Finding the strain along [1-100] under uniaxial stress that gives SiC (wurtzite) a chosen band gap

This example asks at which strain along [1-100] under uniaxial stress the band gap of SiC (wurtzite) equals 3.13 eV, to within 0.02 eV. We answer it by calculations in GPAW 26.7.0 with HSE06@PBE. Before these calculations, the structures had been relaxed with another method, PBE. Calculations are available only at the following settings: -3, -2, -1 and 0 %.

A first run at 0 % yields 3.22 eV. Since the first run already sat at one end of the range of settings and its value was too high, the remaining candidates all lie on one side of it. Of these, -2 % comes next, and it gives 3.02 eV.

If we draw a straight line through the last two results, it meets the target near -0.9 %. We run at -1 %, the closest setting available, and obtain 3.12 eV. This is within the tolerance of the target, so the search ends here.

To summarize, the table that follows gives each run in turn, in the order in which they were made.

```
strain (%)	band gap (eV)
0	3.22
-2	3.02
-1	3.12
```